A search over biaxial strain in the (010) plane for a chosen strain normal to the plane of CsRbBi2F8 (P2/m)

For CsRbBi2F8 (P2/m), the question was at which biaxial strain in the (010) plane its strain normal to the plane would equal -0.8 %, to within 0.1 %. Runs with PBEsol in the unnamed plane-wave code were made to answer it. The calculations were restricted to the settings -1, -0.5, +0.5 and +1 %, and no other values were accessible.

The first run, at -0.5 %, gave 0.5 %. The result up to this point had been too high. As a crystal that is stretched in a plane usually gets thinner across it, +0.5 % lay on the side that should correct this, and it gave -0.4 %.

Drawing a straight line through the last two results placed the target near +0.94 %. The closest setting available was +1 %, and it gave -0.8 %. Since this fell within the tolerance, the search stopped after three runs.